### Looking through crystals that contain rhodium for a given mean nearest-neighbour distance

Among 12 crystals that contain rhodium, which one reaches a mean nearest-neighbour distance of 1.98 Å within 0.01 Å? The mean nearest-neighbour distance is calculated for a single candidate at a time, using MACE-MPA-0 in MACE.

The table below lists the known mean atomic mass of each candidate.

\begin{tabular}{lr}
\hline
candidate & mean atomic mass (u) \\
\hline
CuAgRhRu (F-43m) & 94 \\
YRh (CsCl type) & 96 \\
CeRh2P2 (P4/nmm) & 82 \\
RhRuO4 (P2\_1/c) & 45 \\
RhGe (Pnma) & 88 \\
AlNiCuRh (Pmm2) & 63 \\
CoRh (P4/nmm) & 81 \\
Hf2VRh (Cmmm) & 128 \\
RhTe2 (CdI2 type) & 119 \\
Co2RhIr (R-3m) & 103 \\
Zr2AuRhSn2 (R3m) & 120 \\
RhAs2 (P2\_1/c) & 84 \\
\hline
\end{tabular}

Previous results for crystals that contain rhodium point to a simple trend, in which those with a higher mean atomic mass mostly also have a larger mean nearest-neighbour distance. The choice of candidates follows this trend.

For the first candidate, YRh, the calculation gives 2.98 Å. To bring the result down, we choose RhRuO4, whose mean atomic mass is lower at 45 u. The calculation gives 1.98 Å. The value agrees with the target within the tolerance, and the search is complete after two runs.